For Ga2SeS2 (Imm2), the biaxial strain in the (100) plane is varied until the minimum direct gap is 1.68 eV within 0.01 eV. All runs use G0W0@PBE in VASP. The structures used here were relaxed with PBE in advance. Runs are possible only at the following settings: -1.2, 0, +1.2 and +2.4 %.

First run at 0 %: 1.75 eV.

The result lies above the target, and a single run gives no direction. The run at +2.4 % gives 1.68 eV. The result is within the tolerance, and the search stops.